At which pressure does the density of WMoS4 (P-6m2) reach 6.672 g/cm³, within 0.020 g/cm³? Calculations with MACE-MPA-0+D3(BJ) in MACE are used to find out. The accessible settings are limited to 0, 2, 4 and 6 GPa.

A first calculation at 0 GPa yields 6.319 g/cm³. It is established that pressure raises the density. With the value so far too low, the search continues at 2 GPa. The result is 6.521 g/cm³. By a linear estimate from the two most recent runs, the target lies at about 3.5 GPa. At 4 GPa, the nearest available setting, the result is 6.668 g/cm³. The search ends here, after three runs. The result is within the tolerance.